Target: a maximum zone-centre phonon frequency without LO shift of 463 cm⁻¹, within 20 cm⁻¹, among 12 crystals of space group P3m1. Candidates are calculated sequentially with SevenNet-l3i5 in SevenNet.

Each candidate's bulk modulus has already been calculated. The values are summarised in the table below.

```json
[
  {"candidate": "AlGa4InN6", "bulk modulus (GPa)": 163},
  {"candidate": "CrWCN", "bulk modulus (GPa)": 385},
  {"candidate": "Al5Ni2Cu2Pt", "bulk modulus (GPa)": 135},
  {"candidate": "HfWCN", "bulk modulus (GPa)": 313},
  {"candidate": "Al2In4As3N3", "bulk modulus (GPa)": 76},
  {"candidate": "Al6CoNiRu", "bulk modulus (GPa)": 102},
  {"candidate": "Ti2NbMoN4", "bulk modulus (GPa)": 284},
  {"candidate": "TaVWC3", "bulk modulus (GPa)": 300},
  {"candidate": "CdGeN2", "bulk modulus (GPa)": 123},
  {"candidate": "Al3AsPN", "bulk modulus (GPa)": 81},
  {"candidate": "HfMoC", "bulk modulus (GPa)": 214},
  {"candidate": "Tl2CO", "bulk modulus (GPa)": 68}
]
```

The search draws on a trend seen in earlier results for crystals of space group P3m1, where a higher bulk modulus mostly comes with a higher maximum zone-centre phonon frequency without LO shift. We begin with Al3AsPN, which gives 723 cm⁻¹. Since the value is too high, Tl2CO is tried next because of its lower bulk modulus of 68 GPa. Its result is 451 cm⁻¹. With this result inside the tolerance, the crystal sought has been found.